### The strain along [100] under uniaxial stress at which GaIn3Pt2 (P-4m2) reaches the volume per atom I was after

My question here is simple: what strain along [100] under uniaxial stress brings the volume per atom of GaIn3Pt2 (P-4m2) to 21.541 Å³, give or take 0.009 Å³? To find out, I ran PBE calculations in GPAW. I could only run the calculations at -2, -1, 0, +1 and +2 %, so the answer has to come from those settings.

I started at 0 % and got 21.462 Å³. So far the value was too low. It is well established that stretching a crystal usually gives it more volume, so the next setting to try was +2 %, and it gave 21.536 Å³. That result lies within the tolerance, so two runs were all it took.